**Na2HCl (R-3m): finding the biaxial strain in the (10-10) plane that gives the wanted maximum zone-centre phonon frequency without LO shift**

We look for the biaxial strain in the (10-10) plane at which the maximum zone-centre phonon frequency without LO shift of Na2HCl (R-3m) reaches 636 cm⁻¹, within 1 cm⁻¹, and answer this with PBE calculations in Quantum ESPRESSO. At present the workflow accepts just the settings -1, -0.5, 0, +0.5 and +1 %.

At 0 %, the first calculation yields 643 cm⁻¹. Since the value is too high and one point gives no direction, we make a second run at -0.5 %. It yields 648 cm⁻¹. A straight line through the last two runs reaches the target at about +0.70 %. The nearest available setting is +0.5 %, and it gives 639 cm⁻¹. A linear estimate from the last two runs puts the target near +0.83 %. We run the nearest available setting, +1 %, and get 636 cm⁻¹. This lies within the tolerance, and the search closes after four runs.